At what biaxial strain in the (110) plane does Sc2AlN3 (I4/mmm) attain a volume per atom of 10.989 Å³, to within 0.040 Å³? Calculations with PBE in Quantum ESPRESSO 7.5 are used to answer this. Within this study, a crystal can be evaluated at -2.4, -1.2, 0, +1.2 and +2.4 % only.

The first run, at 0 %, gives 10.637 Å³. So far the value is too low. It is known that stretching a crystal usually gives it more volume. The search therefore moves to +2.4 %, and the result is 10.998 Å³. This is within the tolerance around the target, and no further runs are needed. The search required two runs in total. Interpolated between the runs, the setting that gives exactly 10.989 Å³ lies near +2.34 %.